## Search over biaxial strain in the (001) plane for a target minimum direct gap in SiO2 (P4_12_12)

The aim here is to find the biaxial strain in the (001) plane at which the minimum direct gap of SiO2 (P4_12_12) reaches 5.55 eV within 0.01 eV, using PBEsol+D3(BJ) calculations in GPAW. Each structure entered these calculations after a prior relaxation with PBE. Runs are available at -1.2, 0, +1.2 and +2.4 % and at no other settings, which means the setting in question can only be one of these.

A first calculation at 0 % yields 5.51 eV. Being too low, this value calls for a second run to settle the direction, made at +2.4 % and giving 5.43 eV. A straight line through the last two runs reaches the target at about −1.2 %, so the nearest available setting, −1.2 %, is taken next and gives 5.55 eV. Since the value is within the tolerance, the search ends at this run, having used three runs in total.